### Matching a target band gap within a set of crystals of three elements

In this example we have 13 crystals of three elements and want to find one whose band gap is 0.65 eV, within 0.10 eV. The band gap is calculated for one candidate at a time, using r2SCAN+D3(BJ) in GPAW.

Before we start, it helps to look at what earlier calculations tell us. The following table gives the mean nearest-neighbour distance for each candidate.

```
candidate  structure  mean nearest-neighbour distance (Å)
GeAsSe          Pnna                               2.3914
W2TeS3          C2/m                               2.4515
BeBrCl          Ima2                               2.0834
TaSnS4         P-3m1                               2.5301
Zr2TiSe6        C2/m                               2.6140
Sn2Se3S           Pc                               2.6415
MgHfO3          P4mm                               2.0140
ScAlTe3         P3m1                               2.7468
Li9PN2          R-3m                               1.9902
MgZn2S3         P3m1                               2.3341
Al3As2P         P3m1                               2.4049
AlCuTe2         P3m1                               2.5530
GaAlAs2       P4/mmm                               2.6352
```

Earlier work on crystals of three elements shows a trend that helps here, since a larger mean nearest-neighbour distance tends to come with a smaller band gap. Following this trend, we can pick the next candidate more sensibly. We begin with Li9PN2, whose band gap comes out as 1.35 eV. The result is too high. Following our rule, we turn to BeBrCl, which has a larger mean nearest-neighbour distance of 2.0834 Å, and obtain 6.38 eV. The result for BeBrCl has moved away from the target, against our rule of thumb, which shows that the mean nearest-neighbour distance is not all that matters. We continue the search from here. To bring the value down toward the target, we pick a crystal with a larger mean nearest-neighbour distance, namely ScAlTe3 with 2.7468 Å. It yields 0.59 eV. This crystal therefore meets the target of 0.65 eV within the tolerance, and the search stops after three runs.